**A crystal with a target band gap from a set of crystals of four elements**

Which of 12 crystals of four elements has a band gap of 2.81 eV within 0.10 eV is determined by PBEsol calculations in GPAW 26.7.0, one candidate at a time. The crystal structures were relaxed beforehand with PBE. Each candidate's mean atomic mass is already available, as listed below.

\begin{tabular}{lrr}
\hline
candidate & structure & mean atomic mass (u) \\
\hline
CsHf2InO6 & P4/mmm & 70 \\
Al3GaIn2N6 & P31m & 39 \\
Ba2NaLiBi2 & P-62m & 120 \\
ScTi2TaO8 & I-4 & 37 \\
ZnCdSeS & Pm & 72 \\
Si6Ge3Sn2C & Cm & 53 \\
Sr2CdReO6 & Fm-3m & 57 \\
LuAlGa2O6 & Cm & 44 \\
AlIn2TlSb4 & P-4m2 & 119 \\
Al2In4Sb3N3 & Cm & 77 \\
MgCdSeS & Pmm2 & 62 \\
GaNiCuAg & F-43m & 75 \\
\hline
\end{tabular}

In crystals of four elements, earlier results link a higher mean atomic mass mostly to a smaller band gap. This trend guides which candidate comes next. The band gap of AlIn2TlSb4, the first candidate, comes out as 0.00 eV. To raise the result, LuAlGa2O6 is chosen for its lower mean atomic mass of 44 u. It gives 2.62 eV. By a straight line through the two latest results, the target lies near a mean atomic mass of 39 u. Al3GaIn2N6, at 39 u, is nearest and gives 1.40 eV. Against the rule of thumb, Al3GaIn2N6 moved the result away from the target. The mean atomic mass is not all that counts, and the search goes on. Since the value falls short of the target, ScTi2TaO8 follows, with a lower mean atomic mass (37 u) and a result of 2.82 eV. The result meets the target of 2.81 eV within tolerance, and the search ends with this crystal after four runs.